At which share of Ga replaced by Al does the lattice parameter c of GaBAsN (P-6m2) reach 6.6909 Å, to within 0.0100 Å? Calculations with PBE+D3(BJ) in Quantum ESPRESSO 7.5 answer the question. The available runs cover 0, 33.3, 66.7 and 100 % and nothing in between.

A first run at 66.7 % returns 6.6591 Å.

The value is below the target. One point gives no direction, so we try 33.3 % next and get 6.7120 Å.

The result for 33.3 % and the result for 66.7 % lie on either side of 6.6909 Å, and these two settings are neighbours, so nothing in between is available. Neither value is within the tolerance. The closest is 6.7120 Å, obtained with 33.3 %, and a straight line between the two results reaches the target at about 47 %.